The goal is a band gap of 0.17 eV for CaC2 (I4/mmm), within 0.04 eV, by adjusting the pressure. The runs below were done with PBEsol in Quantum ESPRESSO. Runs can be set up at 0, 5, 10 and 15 GPa, but not at any setting other than these.

Starting at 0 GPa, the calculation gives 1.02 eV.

The first run used a setting at one end of the range, and its value came out too high. That leaves only the settings on one side, so the next run uses 5 GPa. It gives 0.69 eV.

Fitting a straight line to the last two runs gives roughly 12.9 GPa. Taking the nearest available setting, 15 GPa, the result is 0.17 eV.

This result is close enough to 0.17 eV, and the search ends after three runs.